# Locating a prescribed volume per atom within crystals of space group Cm

We seek, among 14 crystals of space group Cm, a crystal whose volume per atom is 12.93 Å³, to within 0.60 Å³. Candidates are calculated one after another with PBEsol in VASP. The following table gives the known mean atomic mass of each candidate.

```
candidate	mean atomic mass (u)
Al3GaIn2SbAs5	73.06
Si7Ge4Pb	57.86
CdH2O2	29.28
Zn3Ga3SbAs2S3	64.42
Mg3Zn2CuO6	30.27
Ni3Ag2Sn2	89.89
Al3BiO6	38.59
Al3B3P2N4	19.28
In5Ag4Au2Sn	126.52
CdPbSe2	119.39
Al5AsP4	33.37
Mg2ZnAl3Sb3Te3	78.58
YSc3Al2N6	30.15
LiVSeS	42.23
```

In earlier results for crystals of space group Cm, the mean atomic mass and the volume per atom mostly rise together, so a higher mean atomic mass points to a larger volume per atom. This rule informs the choice. Starting with Al3GaIn2SbAs5, we obtain 25.51 Å³. The value lies above the target. A lower mean atomic mass is called for, and Al3B3P2N4, at 19.28 u, gives 10.68 Å³. A linear estimate gives a mean atomic mass of about 27.44 u for the target. Of the candidates left, CdH2O2 lies closest, at 29.28 u. It gives 9.81 Å³. Contrary to the rule of thumb, CdH2O2 takes the result further from the target. Other factors besides the mean atomic mass must play a part. We go on. The next candidate, LiVSeS, has a higher mean atomic mass of 42.23 u, since the last result was too low. It gives 15.85 Å³. A straight line through the last two results puts the target at a mean atomic mass of about 35.97 u. Among the remaining candidates, Al5AsP4 comes nearest with 33.37 u, and it gives 20.94 Å³. Against the rule of thumb, Al5AsP4 lies further from the target than before. The mean atomic mass is therefore not the only influence. The search goes on. Since the value is too high, the next candidate should have a lower mean atomic mass. For YSc3Al2N6 (30.15 u), the result is 12.98 Å³. The result falls within the tolerance around the target. This crystal is therefore the one looked for, found after six runs.